Which of 8 crystals of space group C2 has a band gap of 3.37 eV, within 0.09 eV? The band gap is calculated for one candidate at a time with PBEsol in GPAW with local orbitals. Before these calculations, the crystal structures had been relaxed with PBE.

For every candidate, the mean atomic mass is known in advance:

```
candidate	mean atomic mass (u)
K2FeCoSe4	64
LiScAs2O7	29
LiFeAs2O7	30
SiGe2SnO8	35
LiGaAs2O7	31
SiGeSn2O8	39
Si3Ge3N8	30
SiSn3O8	43
```

For crystals of space group C2, earlier results suggest that the mean atomic mass and the band gap mostly move in opposite directions. Candidates with a higher mean atomic mass are therefore expected to have a smaller band gap.

SiSn3O8 is calculated first, and its band gap is 2.14 eV. Since the value is too low, the next crystal should have a lower mean atomic mass. The choice is LiGaAs2O7, at 31 u, and it yields 2.39 eV. The result lies below the target, which points to a lower mean atomic mass. The next candidate is LiScAs2O7, with 29 u, and it gives 3.38 eV. With this the search is complete. This crystal meets the target of 3.37 eV within the tolerance.